**Finding the strain along [001] under uniaxial stress at which Sr3Zr2HfO9 (P4/mmm) has the volume per atom we want**

Which strain along [001] under uniaxial stress brings the volume per atom of Sr3Zr2HfO9 (P4/mmm) to 14.18 Å³? We accept anything within 0.01 Å³. To find out, we run PBEsol in VASP. Nothing between the listed points is computed. The available settings are -1, 0, +1 and +2 %.

We start at 0 %. The result is 14.00 Å³. The value came out too low. What we know is that stretching a crystal usually gives it more volume. So +1 % is the sensible next step. It gives 14.09 Å³. The last two runs define a straight line. That line reaches the target around +2.0 %. So we go to +2 %, which gives 14.18 Å³. This is close enough to 14.18 Å³. We are done, after three runs.